# Determination of the pressure at which Al2CoRu (P4/mmm) attains a prescribed maximum zone-centre phonon frequency without LO shift

The task is to find the pressure at which the maximum zone-centre phonon frequency without LO shift of Al2CoRu (P4/mmm) reaches 405.3 cm⁻¹, within 1.0 cm⁻¹. This is answered by calculations with PBEsol in Quantum ESPRESSO. Calculations can be carried out only at the following settings: 0, 3, 6 and 9 GPa.

A first run is made at 0 GPa. It gives 387.7 cm⁻¹. The first run, at the extreme setting, gave a value that was too low, which leaves only one direction open. The run at 3 GPa comes next and yields 396.9 cm⁻¹. A straight line through the last two runs reaches the target at about 5.7 GPa. The nearest available setting is 6 GPa, which gives 405.3 cm⁻¹. The result agrees with the target of 405.3 cm⁻¹ within the tolerance, so the search is complete after three runs.